This section follows a search for the strain along [110] under uniaxial stress that gives ZrNbO4 (P4/mmm) a mean nearest-neighbour distance of 2.1922 Å, within 0.0008 Å, the mean nearest-neighbour distance being calculated with PBE in CP2K 2026.2. The search is confined to the settings 0, +1.2, +2.4 and +3.6 %, since these are the only ones at which a run can be made.

At 0 %, the starting point, the result is 2.1822 Å.

It is known that stretching a crystal usually moves its atoms apart. With the current value too low, this fixes the side on which the search must continue, and the run with +2.4 % returned 2.1922 Å. The result falls within the tolerance of the target, and the search is complete after two runs.